We look for the pressure at which GeSnPb2 (P3m1) has a mean nearest-neighbour distance of 2.82 Å, within 0.01 Å, and run PBE calculations in Quantum ESPRESSO to find it. We pick the answer from 0, 1, 2 and 3 GPa, because those are the only settings we can run.

Starting at 0 GPa, we obtain 2.85 Å. The current value is too high. Physics tells us that pressure usually brings the atoms closer together. On that basis we pick 1 GPa next and get 2.82 Å. This meets the target of 2.82 Å within the tolerance, which ends the search after two runs.